## A crystal with a target surface energy among films with (11-20) faces

Which of 8 films with (11-20) faces has a surface energy of 0.682 J/m², within 0.080 J/m²? I calculated the surface energy for one candidate at a time, using PET-OMAD-S in UPET. For each candidate, the mean nearest-neighbour distance is known from previous calculations:

| candidate | crystal structure | film | mean nearest-neighbour distance (Å) |
|---|---|---|---|
| ScAuSi(11-20) | P-6m2 | 6.3 Å | 2.5763 |
| GaInSb2(11-20) | P3m1 | 6.7 Å | 2.6792 |
| ScGaN2(11-20) | R-3m | 6.2 Å | 1.9808 |
| In5Sb2P3(11-20) | R3m | 4.3 Å | 2.5840 |
| ZrMoN2(11-20) | P-6m2 | 4.4 Å | 2.0756 |
| TiS(11-20) | WC type | 6.4 Å | 2.3929 |
| NbMoN2(11-20) | P-6m2 | 7.4 Å | 2.0752 |
| RuRe(11-20) | R-3m | 8.1 Å | 2.5571 |

The choice of candidates rests on earlier results for films with (11-20) faces: those with a larger mean nearest-neighbour distance mostly have a lower surface energy. I started with RuRe(11-20). Its surface energy comes out as 3.237 J/m². Above the target. GaInSb2(11-20) has a larger mean nearest-neighbour distance, 2.6792 Å, and gives 0.410 J/m². The last two results give a linear estimate of about 2.6675 Å for the mean nearest-neighbour distance. Among the remaining candidates, In5Sb2P3(11-20) is nearest at 2.5840 Å. It gives 0.435 J/m². The result is below the target, so I took ScAuSi(11-20), with a smaller mean nearest-neighbour distance of 2.5763 Å. It gives 1.541 J/m². The search is done and did not find the crystal. Judging from the rule and the four runs made, it should have a mean nearest-neighbour distance between 2.5763 Å and 2.5840 Å, and none of the candidates not yet tried lies between those values. Of what was computed, In5Sb2P3(11-20) came closest at 0.435 J/m².